Selection of a crystal with a specified maximum zone-centre phonon frequency without LO shift from crystals of space group P3m1

It was to be determined which of 9 crystals of space group P3m1 has a maximum zone-centre phonon frequency without LO shift of 698.46 cm⁻¹ within 20.00 cm⁻¹. Candidates were calculated one after the other using VASP at the PBEsol level.

For each candidate, the bulk modulus was determined in earlier calculations. These values are listed in the following table.

| candidate | bulk modulus (GPa) |
|---|---|
| ZrHfCO | 221 |
| Ca2BiI | 26 |
| Al4SbAs3 | 66 |
| SrAlSiH | 55 |
| LuCuS2 | 89 |
| ZrHf2C2N | 259 |
| WSi3C4 | 230 |
| MgCd3TeSe3 | 47 |
| Ti3AlN4 | 203 |

Among crystals of space group P3m1, a higher bulk modulus has mostly been found together with a higher maximum zone-centre phonon frequency without LO shift in earlier results. The choice of the next candidate is guided by this. For WSi3C4, calculated first, the result was 830.73 cm⁻¹. A result above the target was obtained, so Ti3AlN4 was selected, having a lower bulk modulus of 203 GPa. The calculation gave 686.20 cm⁻¹. The target of 698.46 cm⁻¹ is thus met within the tolerance, and the search is concluded after two runs.